Target: lattice parameter c of BaSrHf2O6 (Imm2) equal to 5.766 Å, within 0.007 Å. The pressure needed is found from vdW-DF-C09 calculations in SIESTA. No settings other than 0, 5, 10 and 20 GPa can be run.

At 5 GPa, 5.805 Å is obtained. Result so far: too high. It is known that pressure usually shortens the lattice parameters. Accordingly, 10 GPa was run next and gave 5.765 Å. Result accepted: 10 GPa gives 5.765 Å, after two runs in all. Interpolation between the runs puts the exact value of 5.766 Å at about 9.87 GPa.